Which of the crystals of three elements meets a target band gap

We look for the crystal among 8 crystals of three elements whose band gap is 3.60 eV, within 0.10 eV, and calculate the band gap of one candidate at a time with WC in SIESTA. The table below collects the mean nearest-neighbour distance of every candidate, taken from earlier calculations.

\begin{tabular}{lr}
\hline
candidate & mean nearest-neighbour distance (Å) \\
\hline
SnSiO4 (P-3m1) & 1.75 \\
GaSn2N (P6\_3/mmc) & 2.62 \\
LuBO3 (R-3c) & 1.56 \\
Sc3TiN4 (Pm-3m) & 2.20 \\
Na2HgCl3 (P-3m1) & 2.84 \\
Sr3AsN (Pm-3m) & 2.74 \\
YTi3N4 (Pm-3m) & 2.20 \\
Mg2SeS (P3m1) & 2.51 \\
\hline
\end{tabular}

For crystals of three elements, earlier results link a larger mean nearest-neighbour distance to a smaller band gap in most cases, and the search relies on this link. A calculation for YTi3N4, the first candidate, yields 0.00 eV. That is too low, so the next candidate has a smaller mean nearest-neighbour distance: LuBO3, at 1.56 Å. It gives 5.02 eV. From the last two results, a linear estimate places the target at a mean nearest-neighbour distance of about 1.74 Å. We choose SnSiO4, whose mean nearest-neighbour distance of 1.75 Å is nearest, and obtain 1.29 eV. No untried candidate has a mean nearest-neighbour distance between 1.56 Å and 1.75 Å, the range in which the results so far and the guiding rule place the wanted crystal. The search therefore ends here, after three runs. It comes closest to the target of 3.60 eV with LuBO3, at 5.02 eV.